**Which of the crystals of the Cu3Au type reaches a chosen transverse speed of sound**

This section searches 12 crystals of the Cu3Au type for a transverse speed of sound of 2.671 km/s, with a tolerance of 0.060 km/s. We compute the transverse speed of sound of one candidate after another with PBEsol in GPAW 26.7.0.

The starting point is the volume per atom of each candidate, which earlier calculations supply as follows.

```
candidate,volume per atom (Å³)
CaCd3,23.5
FeRu3,12.7
Ti3Ag,16.4
Li3As,15.2
TiZn3,14.3
AuPt3,15.6
Fe3Sn,13.2
InPt3,15.9
LiGa3,16.2
Ni3Pd,11.6
CaTl3,26.8
Mg3Ni,17.2
```

The choice of the next candidate follows a trend seen in earlier results for crystals of the Cu3Au type: a larger volume per atom mostly comes with a lower transverse speed of sound.

For LiGa3, our first candidate, the calculation yields 2.046 km/s. This result is too low, so we turn to a crystal with a smaller volume per atom: FeRu3, whose volume per atom is 12.7 Å³. It gives 3.939 km/s. A straight line through the last two results puts the target at a volume per atom of about 15.0 Å³. Among the remaining candidates, Li3As comes nearest (15.2 Å³), and it gives 2.651 km/s. With this crystal the search reaches its goal. It takes three runs in all.